**Biaxial strain in the (001) plane needed for a chosen volume per atom in AlInAs2 (P-4m2)**

This search uses PBE in ABINIT to find out at which biaxial strain in the (001) plane the volume per atom of AlInAs2 (P-4m2) comes to 26.55 Å³, within 0.04 Å³. For this, the options are -1, 0, +1 and +2 %, with nothing outside that list.

At 0 %, the first result is 26.31 Å³. +2 % comes next, because the value is too low and stretching a crystal usually gives it more volume. This run gives 26.81 Å³.

A linear estimate from the last two runs points to about +1.0 %. The closest setting we can use is +1 %, and it gives 26.57 Å³. Close enough to 26.55 Å³, so no further runs are needed.